Screening crystals of space group Cm that contain sulfur by minimum direct gap

The aim is to find, among 13 crystals of space group Cm that contain sulfur, one whose minimum direct gap is 0.58 eV within 0.09 eV. Candidates are done one at a time, with r2SCAN in VASP. All calculations start from structures relaxed with PBE. The mean atomic mass of each candidate is already known:

```
candidate,mean atomic mass (u)
Ge2Bi2Te4S,122.85
Cd2Pb8Te5S5,134.04
CsLiH4SO5,21.33
AlGa2InS6,47.36
La4TeS3O4,70.28
ZrHf2SiS8,61.06
Ti2Si2SN4O,25.60
Lu4S5O,87.62
Mg3Zn3Se5S,58.00
Sn2Pb3SeS4,106.62
GeSnTeS,87.75
Mg2TeS,52.07
AlGaIn2S6,51.87
```

Earlier results for crystals of space group Cm that contain sulfur show that a higher mean atomic mass mostly goes with a smaller minimum direct gap. This guides the choice among the candidates. First comes Ti2Si2SN4O, with a minimum direct gap of 2.43 eV. The value is too high. So the next pick is La4TeS3O4, whose mean atomic mass is higher, at 70.28 u. It gives 1.99 eV. The result is above the target, so a crystal with a higher mean atomic mass comes next. This is Sn2Pb3SeS4, with 106.62 u. Its result is 0.30 eV. A linear estimate from the last two results gives a mean atomic mass of about 100.60 u. The nearest remaining candidate is GeSnTeS, with 87.75 u. Its result is 0.57 eV. This crystal matches the target. The search ends after four runs.